Choosing biaxial strain in the (100) plane to set the volume per atom of Ca3Cu2Cl2O4 (I4/mmm)

Question: what biaxial strain in the (100) plane gives Ca3Cu2Cl2O4 (I4/mmm) a volume per atom of 14.48 Å³, within 0.04 Å³? The runs below use PET-OMat-S as implemented in UPET. Available settings: -2, -1, 0, +1 and +2 %. Calculations at other settings are not possible.

My first run is at 0 %. It gives 14.88 Å³. Result so far: too high. It is known that stretching a crystal usually gives it more volume, which points to −2 %. That run gives 14.47 Å³.

This result lies within the tolerance of the target, and I stop after two runs. By interpolation, the setting for exactly 14.48 Å³ is about −1.95 %.